# Finding the pressure that gives Si2GeN4 (Pm) a chosen minimum direct gap

Using GPAW with HSE06@PBE, runs at several values of the pressure are made until the minimum direct gap of Si2GeN4 (Pm) is within 0.01 eV of 5.39 eV. The crystal structures were relaxed with PBEsol before these calculations. Runs are available only at the following settings: 0, 1.5, 3, 4.5 and 6 GPa.

The first calculation is done at 3 GPa and comes out at 5.53 eV. The value is above the target, and a single run cannot tell the direction. A second run at 1.5 GPa gives 5.46 eV. A linear estimate from the last two runs points to about 0.0 GPa. The run is made at 0 GPa, the nearest available setting, and yields 5.39 eV. That is within the tolerance of the target, so the search ends after three runs in total.